Among 12 crystals that contain magnesium, a crystal with a mean nearest-neighbour distance of 2.4448 Å within 0.0200 Å is sought. The mean nearest-neighbour distance is obtained for one candidate after another from PBEsol calculations in GPAW. The mean atomic mass of each candidate is already known and is listed below.

\begin{tabular}{lrr}
\hline
candidate & structure & mean atomic mass (u) \\
\hline
Mg4TeSeS2 & Cmmm & 46 \\
Mg4GaSb & R-3m & 48 \\
BaMgSe2 & R-3m & 80 \\
MgRh & CsCl type & 64 \\
MgMnTe2 & P-4m2 & 84 \\
Mg2GeO4 & spinel & 26 \\
MgGeAs2 & I-42d & 62 \\
MgSc6CdC2 & Fm-3m & 43 \\
Mg3SeO2 & P-3m1 & 31 \\
MgCdTeSe & P4/mmm & 86 \\
MgS & wurtzite & 28 \\
Mg3ZnS4 & Cm & 33 \\
\hline
\end{tabular}

Among crystals that contain magnesium, a higher mean atomic mass has in earlier results mostly gone with a larger mean nearest-neighbour distance. The choice of candidates is guided accordingly.

1. Starting with Mg3SeO2, the calculation yields a mean nearest-neighbour distance of 2.2852 Å.
2. With the result too low, a candidate with a higher mean atomic mass is selected, namely Mg4TeSeS2 at 46 u. It yields 2.6926 Å.
3. Using a linear estimate from the last two results, the target corresponds to a mean atomic mass of about 37 u. Mg3ZnS4 is closest with 33 u, and its calculation yields 2.3829 Å.
4. The linear estimate based on the last two results corresponds to a mean atomic mass of approximately 36 u. The next candidate is therefore MgSc6CdC2, with 43 u, which gives 2.4578 Å.

This crystal matches the target of 2.4448 Å within the tolerance. The search ends after four runs.